Sought is the biaxial strain in the (0001) plane at which RbPb2PBr2 (P-6m2) has a mean nearest-neighbour distance of 3.158 Å (within 0.002 Å). Calculations with r2SCAN in VASP 6.6.1 are used for this. Runs can be performed at the following settings only: -2, -1, 0, +1 and +2 %.

A starting run at 0 % yields 3.165 Å.

Because stretching a crystal usually moves its atoms apart, a value that is too high indicates on which side the next setting should lie. The setting -2 % was taken and yielded 3.142 Å.

The last two runs are joined by a straight line, which meets the target at about -0.6 %. The nearest setting, -1 %, gives 3.153 Å.

Since no setting lies between -1 % and 0 %, and neither of their results is within the tolerance of the target, the search stops here. The target of 3.158 Å is bracketed by the two results. The closest result is 3.153 Å, at -1 %, and a straight-line estimate gives about -0.6 % for 3.158 Å.